Which pressure brings Zr2HfSiO8 (I-4) to the desired mean nearest-neighbour distance

Using PET-OMAD-S in UPET 0.3.1, I searched for the pressure at which the mean nearest-neighbour distance of Zr2HfSiO8 (I-4) equals 1.846 Å, within a tolerance of 0.002 Å. Please keep in mind that the runs are restricted to 0, 5, 10, 15 and 20 GPa.

I began at 0 GPa, which gave 1.880 Å.

It is known that pressure usually brings the atoms closer together. As the value was too high, the next run used 5 GPa, and the result was 1.871 Å.

A linear estimate from the last two runs places the target at about 18.9 GPa. I ran the nearest available setting, 20 GPa, and obtained 1.847 Å.

With this result the target is met within the tolerance, after three runs.